For La4HfTi3O14 (R-3m), the biaxial strain in the (0001) plane is to be found at which the mean nearest-neighbour distance comes to 2.0520 Å ± 0.0010 Å. Each setting is calculated with PET-MAD-S 1.6+D3(BJ) in UPET 0.3.1. The possible settings for a run are limited to -3.6, -2.4, -1.2 and 0 %, so the answer has to be found among these values.

At 0 %, the starting point, the calculation gives 2.0654 Å. The value so far is too high. Since stretching a crystal usually moves its atoms apart, the next run moves to −1.2 %, which gives 2.0598 Å. A straight line through the last two runs reaches the target at about −2.9 %. The nearest available setting is −2.4 %, which gives 2.0521 Å. This value satisfies the tolerance, so the protocol stops at this point.